### SnSiO4 (Pmmm): finding the pressure that gives the wanted minimum direct gap

Question: at which pressure does the minimum direct gap of SnSiO4 (Pmmm) reach 3.2 eV, within 0.1 eV? Calculations with r2SCAN in GPAW 26.7.0 are used to find out. The available settings are 0, 5, 10 and 20 GPa, and no others can be run.

First run at 0 GPa: 2.6 eV.

First run used the outermost setting, and the value was too low. That leaves settings on one side only. Next: 10 GPa, which gives 3.1 eV. Close enough to 3.2 eV. Stopped after two runs.